The biaxial strain in the (0001) plane at which the density of TiMoN2 (P6_3/mmc) reaches 7.531 g/cm³, within 0.020 g/cm³, is determined from calculations with PBEsol in VASP 6.6.1. Runs can be carried out at -2, -1, 0, +1 and +2 % and at no other settings.

The first calculation, at -2 %, gives 7.644 g/cm³. Because stretching a crystal usually lowers its density, and the current value is too high, the search was moved to 0 %. There, 7.403 g/cm³ was obtained.

A straight line through the last two results reaches the target at about -1.1 %. The nearest available setting, -1 %, gives 7.523 g/cm³. The result therefore agrees with the target of 7.531 g/cm³ within the tolerance, so no further runs were made. In total, three runs were required.